### Which of the crystals of space group C2/m has the wanted bulk modulus

Among 10 crystals of space group C2/m, one with a bulk modulus of 54.24 GPa is wanted. Results within 7.00 GPa count as a match. The bulk modulus comes from SevenNet-l3i5 calculations in SevenNet 0.13.0, done for one candidate after another.

Earlier calculations give the volume per atom for every candidate. We collect them in the following table.

```
candidate,volume per atom (Å³)
Mg5ZnSi2O10,10.795
HfTi2C3,11.027
Sc5In2N7,11.975
YGa3Cu4O8,12.380
YScN2,13.217
NaCuO2,12.079
CoW3Si6Ge2,13.754
Ni3Bi4,21.157
Pb4SeS3,27.835
Ti2TaVC4,10.236
```

The choice of candidate follows earlier results. For crystals of space group C2/m, the bulk modulus mostly falls as the volume per atom rises.

For the first run, I chose HfTi2C3. Its calculated bulk modulus is 236.86 GPa. This is too high. The next choice is Pb4SeS3, which has a larger volume per atom of 27.835 Å³. Its result is 50.52 GPa. The result lies within the tolerance. This crystal is the answer, found after two runs.